Goal: among 14 crystals of the NiAs type, a crystal with a lattice parameter a of 3.39 Å (within 0.06 Å). Each candidate was run singly with rev-vdW-DF2 in VASP 6.6.1. Before the runs, the mean atomic mass of all candidates was available, as follows.

| candidate | mean atomic mass (u) |
|---|---|
| FeS | 44.0 |
| TiSe | 63.4 |
| GeSe | 75.8 |
| BS | 21.4 |
| AlCu | 45.3 |
| CuTe | 95.6 |
| SnTe | 123.2 |
| SnSe | 98.8 |
| SnS | 75.4 |
| GaTe | 98.7 |
| CdSe | 95.7 |
| BeSe | 44.0 |
| MoN | 55.0 |
| SiC | 20.0 |

Among crystals of the NiAs type, a higher mean atomic mass had mostly gone with a larger lattice parameter a in earlier results. The search was steered by this.

Run 1 was on SnS. The lattice parameter a came to 3.97 Å. Too high, so a crystal with a lower mean atomic mass was taken next: FeS (mean atomic mass 44.0 u). It gave 3.32 Å. From a straight line through the last two points, the target lay at a mean atomic mass of about 47.4 u. AlCu, at 45.3 u, was the closest match left, and it gave 2.78 Å. The result for AlCu moved away from the target, against the rule of thumb, so the mean atomic mass was not all that counted. The search went on. To bring the value up toward the target, a higher mean atomic mass was tried: TiSe, at 63.4 u, which gave 3.40 Å. Its result lay within the tolerance, so this was the crystal looked for. The search ended after four runs.